**WMoS4 (P-6m2): pressure needed for a given lattice parameter a**

Looking for the pressure that gives WMoS4 (P-6m2) a lattice parameter a of 3.1209 Å (within 0.0008 Å). Using LDA in VASP. The available settings are 0, 0.5, 1 and 1.5 GPa. Nothing in between can be run.

Initial setting 0 GPa. Got 3.1270 Å. So far the value is too high. We know that pressure usually shortens the lattice parameters. That points to 0.5 GPa, which gives 3.1230 Å. Right direction, not far enough. Next: 1 GPa. It gives 3.1191 Å. No setting meets the target. The target of 3.1209 Å lies between the results for 0.5 GPa and 1 GPa. Neither result is within the tolerance. The closest is 1 GPa, with 3.1191 Å. A straight line between the two results reaches 3.1209 Å at about 0.77 GPa.